At which biaxial strain in the (0001) plane does the volume per atom of ScRuGe (P-62m) reach 16.29 Å³, within 0.01 Å³? Calculations with PET-OMat-S in UPET answer this. The data set covers -3.6, -2.4, -1.2 and 0 % and no other settings.

We start at 0 %. This gives 16.40 Å³.

The current value is too high. The next setting is -1.2 %, because stretching a crystal usually gives it more volume. The result is 16.34 Å³.

The last two runs give a linear estimate of about -2.2 %. The next run is at -2.4 %, the nearest available setting. It gives 16.29 Å³.

This is within the tolerance. The search ends here.